Target: a band gap of 0.524 eV, within 0.010 eV, for HfSe2 (CdI2 type). Setting varied: biaxial strain in the (0001) plane. Method: PBE+rVV10L in VASP 6.6.1. Only the settings 0, +1, +2 and +3 % can be computed.

At 0 %, the first run yields 0.378 eV. Starting from an end of the range gave a value that was too low. All remaining settings lie on one side, and +2 % is next. The result is 0.558 eV. Since the target falls between the values at 0 % and +2 %, the run at +1 %, between them, comes next and gives 0.518 eV. The value falls within the tolerance, and no further runs are needed.